Search among crystals of two elements for a target c-axis lattice thermal conductivity at 300 K

Calculations with PET-OMAD-S+D3(BJ) in UPET were made, one candidate at a time, to find which of 11 crystals of two elements had a c-axis lattice thermal conductivity at 300 K of 308.40 W/(m K) within 10.00 W/(m K). Each candidate's mean atomic mass, known beforehand, is given in the table below.

| candidate | mean atomic mass (u) |
|---|---|
| BeO (wurtzite) | 12.5 |
| Al2O3 (R-3c) | 20.4 |
| SiC (P6_3mc) | 20.0 |
| SiO2 (rutile) | 20.0 |
| GeO2 (rutile) | 34.9 |
| ZrO2 (P4_2/nmc) | 41.1 |
| GeC (wurtzite) | 42.3 |
| ZnTe (wurtzite) | 96.5 |
| ZnO (wurtzite) | 40.7 |
| BaO (P6_3/mmc) | 76.7 |
| AlN (wurtzite) | 20.5 |

Earlier results for crystals of two elements showed that those with a higher mean atomic mass mostly had a lower c-axis lattice thermal conductivity at 300 K. This guided the choice of candidates.

For ZrO2, the first candidate, the c-axis lattice thermal conductivity at 300 K came out as 5.91 W/(m K).

Since the value fell short of the target, SiC, with its lower mean atomic mass of 20.0 u, was taken next, giving 309.13 W/(m K).

That result was within the tolerance, and the search among the crystals ended with this one.